At what biaxial strain in the (001) plane does the density of Sr2HfTiO6 (Fm-3m) reach 6.649 g/cm³, within 0.020 g/cm³? We answer this with PBEsol calculations in Quantum ESPRESSO 7.5. Pick from -2, -1, 0, +1 and +2 %. Those are the only settings we can run.

Our first setting is +1 %. It gives 6.375 g/cm³.

With the value too low, we look to what we know: stretching a crystal usually lowers its density. This points to 0 %, which gives 6.471 g/cm³.

Using a straight line through the last two runs, we expect the target near -1.9 %. The closest setting is -2 %, and it gives 6.662 g/cm³.

The search ends here, after three runs, since this result meets the target within the tolerance.

The following table sums up the runs. Rows follow the order in which they were made.

```
strain (%)  density (g/cm³)
1                     6.375
0                     6.471
-2                    6.662
```